This search runs through 8 point defects in crystals that contain tellurium one by one. It stops at a maximum gap near the Fermi level of 0.561 eV, within 0.010 eV. All calculations use r2SCAN+D3(BJ) in VASP. The table lists the change in volume per atom for each candidate. The values come from earlier calculations.

| candidate | crystal structure | defect | change in volume (%) |
|---|---|---|---|
| Sb2Te3 | R-3m | Mg-doped, cell of 35 atoms | -1.75 |
| InTe | R3m | P-doped, cell of 28 atoms | -2.81 |
| Sb6Te8Se | Cm | 12.5% As | -4.13 |
| GaTe | P6_3/mmc | P-doped, cell of 32 atoms | -3.11 |
| Bi2Sb4Te9 | P-3m1 | 11.1% As | -4.61 |
| BiSb3Te3Se3 | R3m | S-doped, cell of 30 atoms | -1.32 |
| CrSiTe3 | R-3 | Ge-doped, cell of 30 atoms | 0.24 |
| BiSbTe3 | P3m1 | 11.1% As | -5.30 |

For point defects in crystals that contain tellurium, change in volume per atom and maximum gap near the Fermi level tend to rise together. Earlier results show a larger change in volume per atom mostly paired with a larger maximum gap near the Fermi level. This steers the choice. The search starts with S-doped BiSb3Te3Se3. The result is 0.426 eV. The value lies below the target. A candidate with a larger change in volume per atom is needed. Ge-doped CrSiTe3, at 0.24 %, gives 0.556 eV. This crystal fits the requirement. No further candidates are needed.